# Matching a target substitution energy within sulfur-doped crystals that contain selenium

Which of 9 sulfur-doped crystals that contain selenium has a substitution energy of −0.23 eV within 0.03 eV? The substitution energy is calculated with PBE+D3(BJ) in the unnamed code, one candidate at a time.

Values of change in volume per atom for all candidates, taken from earlier calculations, are as follows.

| candidate | crystal structure | defect | change in volume (%) |
|---|---|---|---|
| Ga4Te3Se | P3m1 | S-doped, cell of 32 atoms | −0.68 |
| HfTaTeSe3 | Pm | S-doped, cell of 24 atoms | −0.55 |
| Sc2TeSe | P3m1 | S-doped, cell of 36 atoms | −1.67 |
| Sb2TeSe | P3m1 | S-doped, cell of 48 atoms | −0.43 |
| WMoSe4 | P-6m2 | S-doped, cell of 24 atoms | −0.71 |
| Hf3WSe8 | Pmm2 | S-doped, cell of 24 atoms | −0.68 |
| In2TeSe | P1 | S-doped, cell of 32 atoms | −0.60 |
| GaIn3TeSe3 | P3m1 | S-doped, cell of 32 atoms | −1.54 |
| MnBi2Te2Se2 | Cm | S-doped, cell of 28 atoms | −0.60 |

The choice uses the trend found earlier for sulfur-doped crystals that contain selenium: a larger change in volume per atom mostly comes with a higher substitution energy.

1. We start with S-doped Sc2TeSe, whose substitution energy comes out as −1.71 eV.
2. This is too low, so a crystal with a larger change in volume per atom follows: S-doped Sb2TeSe (−0.43 %), which gives −0.04 eV.
3. A straight line through the last two points gives a change in volume per atom of about −0.57 %. We take S-doped HfTaTeSe3, whose change in volume per atom of −0.55 % is nearest among those left, and obtain −0.55 eV.

The search stopped without a match. A change in volume per atom between −0.55 % and −0.43 % would be expected from the results and the guiding rule, but no candidate left to try falls in that range. The value closest to it was −0.04 eV, obtained for S-doped Sb2TeSe.